**Which of the crystals that contain magnesium comes closest to a target formation energy**

To find a crystal among 10 crystals that contain magnesium with a formation energy of -2.875 eV/atom (within 0.060 eV/atom), I calculated candidates one at a time using SevenNet-0+D3(BJ) in SevenNet. The table below lists the volume per atom of each candidate, as known from earlier calculations.

| candidate | structure | volume per atom (Å³) |
|---|---|---|
| Mg2SiO4 | spinel | 9.45 |
| MgSn5O6 | P4mm | 17.48 |
| MgCdSn2O6 | R3 | 12.31 |
| MgSiN2 | R-3m | 8.35 |
| MgCdHg2Te4 | Pc | 34.56 |
| BaNa2MgP2O8 | P-3m1 | 12.32 |
| Mg2HfGeO6 | R3 | 10.66 |
| MgSnO2 | Cm | 17.04 |
| MgSnO3 | R-3 | 11.47 |
| MgNb2O6 | Pbcn | 11.57 |

Earlier results for crystals that contain magnesium show that those with a larger volume per atom mostly have a higher formation energy, which helps guide the choice. First up is BaNa2MgP2O8, which gives -2.694 eV/atom. With the last result too high, Mg2HfGeO6 follows (volume per atom 10.66 Å³, which is smaller), and it gives -2.753 eV/atom. That is too high, so a crystal with a smaller volume per atom comes next: Mg2SiO4, whose volume per atom is 9.45 Å³. It gives -2.897 eV/atom. It falls within the tolerance, so the crystal has been found.